Here the search runs over 14 crystals that contain tellurium, seeking a band gap of 2.52 eV within 0.08 eV. We compute one candidate at a time, with LDA in GPAW 26.7.0. The crystal structures had been relaxed beforehand with a different method, PBEsol.

As a guide, the following table lists the mean atomic mass of each candidate, which is known beforehand.

| candidate | structure | mean atomic mass (u) |
|---|---|---|
| BaCuTeF | P4/nmm | 86.9 |
| AlAuTe2 | P3m1 | 119.8 |
| Ge2SnTe3 | P-3m1 | 107.8 |
| CdCu2SnTe4 | I-42m | 108.6 |
| Be3CdTe4 | P-43m | 81.2 |
| CdSn2Pb3Te6 | Cmmm | 144.8 |
| MgCd3Te4 | Pm | 109.0 |
| Zn3CdTe4 | P3m1 | 102.4 |
| AlAuTeS | I2_12_12_1 | 95.9 |
| CdSn2Pb3Te3Se3 | Amm2 | 132.6 |
| BeCd3Te4 | P-43m | 107.1 |
| BaTeO3 | P2_1/m | 62.6 |
| Sn2TeS | Pm | 99.3 |
| CaGaInTe4 | I-4 | 105.0 |

We choose with a rule drawn from earlier results for crystals that contain tellurium: a higher mean atomic mass mostly means a smaller band gap.

Our first choice is CdSn2Pb3Te3Se3. Its band gap is 0.00 eV. To bring the value up, we pick BaTeO3, whose mean atomic mass of 62.6 u is lower. This yields 2.47 eV. The search is therefore over: this crystal meets the requirement.